This entry determines the strain along [0001] under uniaxial stress at which Ru4Si3Ge (R3) attains a transverse strain of 0.13 %, within a tolerance of 0.02 %. The calculations use MACE-MPA-0 and were run in MACE. Only the settings -1.5, -0.75, +0.75 and +1.5 % are accessible to calculation.

A first calculation at +0.75 % yields -0.11 %.
The next run uses -0.75 % and gives 0.13 %. This setting was chosen because the value so far was too low, and a crystal that is stretched in one direction usually shrinks across it.
The deviation from the target is within the tolerance, and the search ends here.